### Selection by effective hole mass from crystals that contain tungsten

This entry searches 10 crystals that contain tungsten for an effective hole mass of 0.65 mₑ within 0.01 mₑ, calculating one candidate at a time by optB88-vdW in CP2K. The structures used here had been relaxed beforehand with PBE+D3(BJ), not with the method of the calculations themselves.

For each candidate, the table gives its minimum direct gap from earlier calculations.

| candidate | minimum direct gap (eV) |
|---|---|
| W2TeSe3 (Pmc2_1) | 1.0 |
| WMo2Se3S3 (Cm) | 1.4 |
| W3MoS8 (Imm2) | 1.6 |
| WMoSe4 (C2/m) | 1.2 |
| WMoSe4 (Pmmn) | 1.1 |
| WMo3S8 (P-6m2) | 1.6 |
| WMoTe4 (Cm) | 1.1 |
| WMoTeSe3 (Pmn2_1) | 1.0 |
| WMo3S8 (Pmm2) | 1.5 |
| W4Te3S5 (Cm) | 1.0 |

The choice is guided by a trend seen earlier for crystals that contain tungsten. Where the minimum direct gap is larger, the effective hole mass is mostly smaller.

Beginning with WMoSe4 (C2/m), I get 0.86 mₑ.

Too high. I therefore pick WMo3S8 (Pmm2), whose minimum direct gap is larger at 1.5 eV, and obtain 0.68 mₑ.

Since the result lies above the target, I choose a candidate with a larger minimum direct gap. It is W3MoS8 (1.6 eV), and the result is 0.65 mₑ.

This crystal fits 0.65 mₑ, and it ends the search after three runs.